## The volume per atom of V3GeSnC3 (Pmm2) as a function of pressure, with a search for a target value

For V3GeSnC3 (Pmm2), I want the pressure that puts the volume per atom at 13.89 Å³, within 0.03 Å³. The runs use PBEsol in VASP. Only the settings 0, 2, 4 and 6 GPa can be calculated here.

The run at 0 GPa comes first and gives 14.28 Å³.

The value so far is too high. Since pressure lowers the volume per atom, I moved to 2 GPa, which gave 14.08 Å³.

From a straight line through the last two points, the target should lie at about 3.9 GPa. The closest setting I can use is 4 GPa, and it gives 13.89 Å³.

It meets the target of 13.89 Å³ within the tolerance, so I made no further runs.